Finding the biaxial strain in the (001) plane that gives BaTiO3 (Amm2) the volume per atom I want

The aim is to locate the biaxial strain in the (001) plane for which the volume per atom of BaTiO3 (Amm2) comes to 13.69 Å³ within 0.03 Å³, using MACE-MPA-0 in MACE 0.3.16. Only 0, +1, +2 and +3 % are available as settings for the runs.

The search begins at +3 %, which gives 14.12 Å³.

The value so far is too high, and since stretching a crystal usually gives it more volume, the next setting to try is +1 %, which gives 13.69 Å³. The result is within the tolerance, which ends the search after two runs.